Density of Ir (fcc) and the strain along [110] under uniaxial stress required for a given value

The task is to find the strain along [110] under uniaxial stress at which Ir (fcc) has a density of 22.53 g/cm³, to within 0.01 g/cm³. The answer is sought through PBEsol calculations in the unnamed plane-wave code. Results can be obtained at -0.8, 0, +0.8 and +1.6 % and at no other setting.

Starting at 0 %, one obtains 22.72 g/cm³.

The search has so far produced a value that is too high. Because stretching a crystal usually lowers its density, it proceeds to +1.6 %, where the result is 22.53 g/cm³. That result lies within the tolerance, and the search is complete.